We want the pressure at which BaCaZrHfO6 (Pmmm) has a volume per atom of 13.71 Å³, give or take 0.03 Å³, and find it with PET-MAD-S 1.6 in UPET. The set of possible runs is fixed: 0, 3, 6 and 9 GPa.

We start at 0 GPa, which gives 14.20 Å³. The value so far is too high. Since pressure lowers the volume per atom, the next run moves to 3 GPa, which gives 13.95 Å³. A straight line through the last two runs reaches the target at about 5.9 GPa. The nearest available setting is 6 GPa, which gives 13.73 Å³. That is close enough to the target of 13.71 Å³, and the search stops after three runs.